To find a crystal among 11 crystals of three elements with a maximum zone-centre phonon frequency without LO shift of 372 cm⁻¹, within 20 cm⁻¹, the candidates were calculated one by one with PET-OMat-S, using UPET 0.3.1. The volume per atom of each candidate was already known from earlier calculations and is listed below.

```
candidate          volume per atom (Å³)
Li2MnSn (Heusler)                16.730
Ga2TlSb3 (I-4m2)                 32.912
TiNiF6 (Fm-3m)                   14.806
FeRu6Sb (P4/mmm)                 14.223
ScAlAs2 (R3m)                    26.135
La2AlSi (Amm2)                   27.330
Mg5Se4S (R3m)                    26.169
TiW5N6 (C2/m)                    10.757
Na3CrCl6 (P-31c)                 25.097
NaSmS2 (P4/mmm)                  23.064
Zr2W3N5 (R-3m)                   10.989
```

Among crystals of three elements, earlier results had shown that a larger volume per atom was mostly accompanied by a lower maximum zone-centre phonon frequency without LO shift. I used this to choose the next candidate.

The calculation for NaSmS2, the first candidate, gave 260 cm⁻¹. To bring the value up, the search moved to a smaller volume per atom: Li2MnSn, with 16.730 Å³, gave 359 cm⁻¹. This crystal therefore matched the target of 372 cm⁻¹, and the search was complete after two runs.